Among 9 crystals of space group R-3m that contain sulfur, we look for one with an elastic constant C13 of 24 GPa ± 1 GPa. Candidates are calculated one by one with PBE in VASP 6.6.1.

Each candidate's formation energy is already available from earlier calculations, as shown here.

| candidate | formation energy (eV/atom) |
|---|---|
| PtSn3S8 | -0.380 |
| Hf3PtS8 | -1.193 |
| KLuS2 | -1.844 |
| KSbS2 | -0.686 |
| Zr3PtS8 | -1.164 |
| Pb2TeS | -0.457 |
| Ti3PtS8 | -0.978 |
| Ge2SeS | -0.202 |
| PbSnS2 | -0.469 |

Among crystals of space group R-3m that contain sulfur, a higher formation energy has mostly gone with a higher elastic constant C13 in earlier results, and the search uses this.

The first calculation, for Pb2TeS, gives an elastic constant C13 of 34 GPa. The last result is above the target, so Ti3PtS8 follows, whose formation energy of -0.978 eV/atom is lower. It yields 20 GPa. A straight line through the last two results puts the target at a formation energy of about -0.829 eV/atom. Of the remaining candidates, KSbS2 comes nearest (-0.686 eV/atom) and gives 24 GPa. This crystal is the one that was looked for, so the search ends after three runs.